**Finding the pressure that gives HfTaC2 (P4/mmm) a chosen density**

Using VASP with r2SCAN, we search for the pressure at which HfTaC2 (P4/mmm) reaches a density of 14.309 g/cm³, within 0.040 g/cm³. Calculations are available only at the following settings: 0, 5, 10, 15 and 20 GPa.

A first run at 0 GPa yields 13.596 g/cm³. The value so far is too low. Since pressure raises the density, the next setting should lie on the side this indicates, so we try 10 GPa. It gives 14.034 g/cm³. A straight line through the last two runs reaches the target at about 16.3 GPa. The nearest available setting is 15 GPa, which gives 14.238 g/cm³. Since the last step helped but did not go far enough, the next run is at 20 GPa. It gives 14.434 g/cm³. No available setting meets the target. The neighbouring settings 15 GPa and 20 GPa give results on either side of 14.309 g/cm³, yet both fall outside the tolerance. The nearest is 15 GPa, with 14.238 g/cm³, and linear interpolation between the two places the target at about 16.8 GPa.